The task is to find the share of S replaced by Te at which Cu2HgGeS4 (I-42m) has a lattice parameter c of 10.627 Å, to within 0.080 Å. The lattice parameter c is calculated with r2SCAN in VASP. Keep in mind that the crystal can be computed at 0, 25, 50, 75 and 100 % only.

Starting at 75 %, we obtain 11.594 Å. This is too high, and a single run does not show which way to go, so a second run is made at 100 %. It gives 11.988 Å. A linear estimate based on the last two runs gives about 14 %. Running at the nearest setting, 25 %, yields 10.870 Å. The linear estimate from the last two runs is about 9 %. The closest setting we can use is 0 %, and there the result is 10.494 Å. Between the neighbouring settings 0 % and 25 % the result passes the target of 10.627 Å, but neither of them lands within the tolerance. Of the two, 0 % comes closest, giving 10.494 Å. Drawing a straight line between the two results, the target would be reached at about 9 %.